The minimum direct gap of crystals of space group I-42d and the search for a target value

To find the crystal among 11 crystals of space group I-42d whose minimum direct gap is 1.632 eV, within 0.100 eV, the candidates were calculated one by one with CP2K at the PBE level. The table below gives the formation energy for each candidate, taken from earlier calculations.

```
candidate,formation energy (eV/atom)
GeSn2N4,0.323
HfSi2N4,-1.202
LiGaSe2,-0.924
MgSiAs2,-0.292
SnO2,-1.116
ZrSi2N4,-1.150
GaInN2,-0.178
Hf2GeN4,-1.064
GaAgSe2,-0.464
MgHfAs2,-0.486
ZnSnP2,-0.210
```

Since earlier results for crystals of space group I-42d show that a higher formation energy generally comes with a smaller minimum direct gap, this was used as a guide in the search.

The first calculation was done for GaInN2, and the result is 0.264 eV. Because the last result is too low, LiGaSe2 was taken next, as its formation energy of -0.924 eV/atom is lower, and the calculation gives 1.923 eV. Because the last result is too high, MgHfAs2 was taken next, as its formation energy of -0.486 eV/atom is higher, and the calculation gives 1.683 eV. MgHfAs2 meets the target with 1.683 eV, so the search ends after three runs.